**Which of the crystals that contain tantalum has the wanted density of states near the Fermi level?**

The task is to find, among 12 crystals that contain tantalum, a crystal whose density of states near the Fermi level is 0.768 states/eV per atom to within 0.030 states/eV per atom. I run MS2 calculations in GPAW for one candidate after another. The table shows the volume per atom of the candidates, taken from earlier calculations.

| candidate | structure | volume per atom (Å³) |
|---|---|---|
| TaN | WC type | 10.672 |
| TaIr | P4/mmm | 15.554 |
| TaCo2Ir | P4/mmm | 12.694 |
| TaWCN | Pmm2 | 10.511 |
| TaP | WC type | 15.668 |
| TaRh | P4/mmm | 15.450 |
| TiTaSi | half-Heusler | 19.073 |
| TaAu | P4/mmm | 17.004 |
| TaSi | rock salt | 16.709 |
| HfTa4NbC4 | C2/m | 12.855 |
| TaVC2 | P-6m2 | 10.009 |
| TaRu | CsCl type | 15.523 |

Within crystals that contain tantalum, the earlier data show that a larger volume per atom usually means a higher density of states near the Fermi level. This guides which crystal I look at next.

The first candidate is TaWCN. Its density of states near the Fermi level comes out as 0.075 states/eV per atom.

To bring the value up, I go to a crystal with a larger volume per atom: TaRh (15.450 Å³). It gives 0.751 states/eV per atom.

With this crystal I have found the one with 0.768 states/eV per atom, after two runs in all.